### Search over strain along [1-100] under uniaxial stress for a target band gap of AlN (wurtzite)

The aim was to find the strain along [1-100] under uniaxial stress at which the band gap of AlN (wurtzite) reached 5.08 eV, within 0.02 eV. Each run was an r2SCAN+D3(BJ) calculation in GPAW. The structures used here had first been relaxed with PBEsol. The settings open to the runs were limited to -3, -1.5, 0, +1.5 and +3 %.

The first calculation was done at 0 % and gave 4.91 eV. Since the result was too low and a single run did not show the direction, +1.5 % was tried next. The value there was 4.79 eV.

A linear estimate from the last two runs put the target at about -2.1 %, so the next run was at -1.5 %, the closest setting available. It gave 5.01 eV. From the last two runs, a linear estimate placed the target near -2.5 %. The closest setting that could be used was -3 %, where the value was 5.07 eV. The result matched the target of 5.08 eV within the tolerance, and no further runs were made.